Which strain along [0001] under uniaxial stress gives Ca2HN (P-3m1) a mean nearest-neighbour distance of 2.4399 Å, within 0.0008 Å? Calculations with PBEsol in VASP will tell us. The runs available to us cover -3, -2, -1 and 0 %, and nothing in between.

Our first run is at 0 %, and it returns 2.4454 Å.

With the value too high, and given that stretching a crystal usually moves its atoms apart, the next setting to try is -2 %. It gives 2.4340 Å.

A straight line through the last two runs hits the target at about -1.0 %. The nearest available setting is -1 %, and there we get 2.4396 Å.

Close enough to 2.4399 Å, and the search ends after three runs.